The question was which of 8 crystals that contain calcium has a band gap of 4.761 eV, within 0.100 eV. The band gap was calculated with PBE in FLEUR MaX-R8.1, for one candidate at a time. The crystal structures had been relaxed with PBEsol before these calculations were made.

Known values of the mean atomic mass for all candidates are listed below.

| candidate | structure | mean atomic mass (u) |
|---|---|---|
| CaMg2BiP | P3m1 | 65.7 |
| Ca2Bi | I4/mmm | 96.4 |
| Ca2Mg2OF6 | Pmmn | 23.5 |
| CaGe2Sn2 | P-3m1 | 84.6 |
| Ba2Ca2Zn3HgO8 | P4/mmm | 55.0 |
| CaAgAs | P-62m | 74.3 |
| Ca3CdO4 | Cmmm | 37.1 |
| CaGaSiH | P3m1 | 34.7 |

For crystals that contain calcium, a higher mean atomic mass has been found in earlier results to go mostly with a smaller band gap. The choice was guided by this.

A value of 0.158 eV was obtained for CaGaSiH, the first candidate. Too low, so the search moved to a lower mean atomic mass, choosing Ca2Mg2OF6 at 23.5 u. It gave 4.766 eV. This lies within the tolerance, and the search was stopped after two runs, with this crystal as the result.